## Finding the strain along [100] under uniaxial stress that gives Ti2AlCu (P2_1/m) the wanted uniaxial stress

We looked for the strain along [100] under uniaxial stress at which the uniaxial stress of Ti2AlCu (P2_1/m) comes to -2.99 GPa, give or take 0.30 GPa. All runs were done with r2SCAN in VASP. Runs exist for -2.4, -1.2, +1.2 and +2.4 % and for no other settings.

At -1.2 %, the first result is -1.61 GPa. So far the result is too high. We know that more stretching needs more tensile stress, so the search moves to -2.4 %. That run gives -3.12 GPa. It is within the tolerance, so the search is done after two runs. An interpolation between the runs puts the exact value of -2.99 GPa at about -2.30 %.